Which of 14 crystals that contain arsenic has a transverse speed of sound of 3.0 km/s, within 0.1 km/s? We calculate the transverse speed of sound one candidate at a time with r2SCAN in the unnamed code. The following table collects the mean atomic mass, which is known in advance for all candidates.

```
candidate     structure  mean atomic mass (u)
CdAsP        I2_12_12_1                    73
ZnSnAsP              Cc                    72
Al5GaAs3N3         P3m1                    39
Al2InAs2P          P3m1                    58
Sc2AsPO8          I-4m2                    27
Al2Ga2As3P         Fmm2                    56
Sc6AsN5            P31m                    35
Ga2In2AsP3         Cmm2                    67
Ga2InAs2P          P3m1                    73
In2AsN            P-4m2                    80
Al5Ga3As4P4          Cm                    48
Si3As4            P-43m                    55
AlInAsP            Pmm2                    62
Al5InAs6           Pmm2                    58
```

For crystals that contain arsenic, earlier results indicate that the transverse speed of sound is mostly lower where the mean atomic mass is higher, and the search made use of this.

We begin with Sc2AsPO8, which gives 4.5 km/s. The value exceeds the target, so the next candidate has a higher mean atomic mass. This is ZnSnAsP, with 72 u, and it gives 2.8 km/s. Following a linear estimate of about 67 u for the mean atomic mass, we choose Ga2In2AsP3, the closest remaining candidate at 67 u, and obtain 3.0 km/s. This is the crystal that was sought, and the search ends here.